### CdSe (wurtzite): setting the uniaxial stress by adjusting the strain along [1-100] under uniaxial stress

You wanted to know what strain along [1-100] under uniaxial stress brings the uniaxial stress of CdSe (wurtzite) to 0.57 GPa, give or take 0.10 GPa. I ran PBEsol calculations in the unnamed plane-wave code to find out. We can run at -2.4, -1.2, +1.2 and +2.4 %, but not at anything in between or beyond those.

At -1.2 %, the starting point, the result was -0.50 GPa. Because more stretching needs more tensile stress, a value that is too low tells you which side of the range to search. I therefore went to +2.4 % and got 1.06 GPa. Drawing a straight line through the last two results gives about +1.3 % for the target. The closest setting I could use was +1.2 %, and there the result was 0.52 GPa. That falls within the tolerance, so no further runs were needed.